**Search over biaxial strain in the (10-10) plane for a target density of TiMoCN (P3m1)**

At which biaxial strain in the (10-10) plane does the density of TiMoCN (P3m1) reach 7.321 g/cm³, within 0.020 g/cm³? PET-OMAD-S calculations in UPET are used to find out. Calculations are available only at -3.6, -2.4, -1.2 and 0 %.

The first run, at 0 %, gives 7.048 g/cm³. The value so far is too low. Since stretching a crystal usually lowers its density, the next run uses −2.4 %, which gives 7.279 g/cm³. The last step helped but fell short. The run at −3.6 %, further along, gives 7.396 g/cm³. Between the neighbouring settings −3.6 % and −2.4 %, the result crosses 7.321 g/cm³, but neither setting lands within the tolerance. The nearest result is 7.279 g/cm³, at −2.4 %. Interpolating linearly between the two gives about −2.8 % for the target.